We look for the share of Mg replaced by Ag that brings the lattice parameter a of MgGeP2 (I-42d) to 5.7781 Å within 0.0010 Å, using r2SCAN in the unnamed plane-wave code. The set of possible settings consists of 0, 6.25, 10 and 25 % and nothing in between.

At 0 %, the first calculation yields 5.7652 Å. The first run uses the extreme setting and gives a value that is too low. Only settings on one side remain, so the search moves to 10 %, which gives 5.7775 Å. With this run the target 5.7781 Å is met within the tolerance. The search is complete after two runs.